Our question: which of 12 crystals of three elements has a band gap of 0.95 eV, within 0.20 eV? We calculate the band gap for one candidate at a time, with mBJ in VASP 6.6.1. All structures had already been relaxed with PBE. The calculations here used those structures.

Each candidate's mean atomic mass is known in advance. The table gives it:

```
candidate  structure  mean atomic mass (u)
GaAlP2           R3m                    40
HgPbSe2         P3m1                   141
K2CuSb          Cmcm                    66
Mg2Zn5O7         R3m                    35
ZrHfO4        P2_1/m                    56
TiGeO3          P4mm                    34
Pb4SeS3         P2/c                   125
GaIn3O6           R3                    51
Al3BN4            Pm                    18
TiSi2O6         C222                    22
Ga4InAs5        Imm2                    77
YHO2            Pnma                    30
```

We can use a trend seen in crystals of three elements. Those with a higher mean atomic mass mostly have a smaller band gap.

We start with TiSi2O6. The result is 4.86 eV.

Since the value exceeds the target, the next candidate should have a higher mean atomic mass. This is Ga4InAs5, at 77 u, which yields 0.89 eV.

This crystal meets the target, 0.95 eV, and we stop after two runs.